### Finding the thickness of a film with (001) faces that sets the minimum direct gap of NaH (rock salt)

The task is to find the thickness of a film with (001) faces at which NaH (rock salt) has a minimum direct gap of 4.04 eV, within 0.02 eV. Each trial is a PBE calculation in FLEUR. Before these calculations were made, each structure was relaxed using r2SCAN. It should be borne in mind that the computations are limited to 7.2, 12, 16.8 and 21.5 Å.

We begin at 7.2 Å and obtain 4.47 eV. The opening run, at an extreme setting, gave too high a value. That leaves settings on a single side. Next is 12 Å, with a result of 4.22 eV.

We moved in the right direction but fell short, and the next run is therefore at 16.8 Å. It yields 4.13 eV. The direction was correct but the distance too small, so 21.5 Å comes next, giving 4.05 eV. This is within the tolerance, so the search stops here.

Below, the runs just described are set out in the order in which they were carried out.

\begin{tabular}{lr}
\hline
thickness (Å) & minimum direct gap (eV) \\
\hline
7.2 & 4.47 \\
12 & 4.22 \\
16.8 & 4.13 \\
21.5 & 4.05 \\
\hline
\end{tabular}